At which biaxial strain in the (0001) plane does the strain normal to the plane of CoAg3 (P-6m2) reach −1.008 %, within 0.200 %? This was determined by PBE calculations in GPAW 26.7.0. The available settings are limited to -2, -1, +1 and +2 %.

The value obtained at −2 %, the starting point, is 1.751 %.

So far the value is too high. It is known that a crystal that is stretched in a plane usually gets thinner across it. The search therefore continues with −1 %, and the result is 0.875 %.

Fitting a straight line to the two most recent points suggests about +1.1 %. The closest setting that can be used is +1 %, where the result is −0.919 %.

This result is close enough to the target, within the stated tolerance, and the search ends at this point.